# Thickness of a hydrogen-capped film with (0001) faces as a handle on the band gap of C (P6_3/mmc)

For C (P6_3/mmc), we want the thickness of a hydrogen-capped film with (0001) faces that gives a band gap of 2.456 eV within 0.020 eV. Calculations with PBEsol in VASP settle this. Keep in mind that runs can be done only at 6.2, 10.4, 14.6 and 18.7 Å.

The first run, at 6.2 Å, gives 2.623 eV. An extreme setting was used first, and the result was too high. The remaining candidates all lie on one side of it. Next is 10.4 Å, with a result of 2.469 eV. At 10.4 Å, the result of 2.469 eV meets the target of 2.456 eV, after two runs.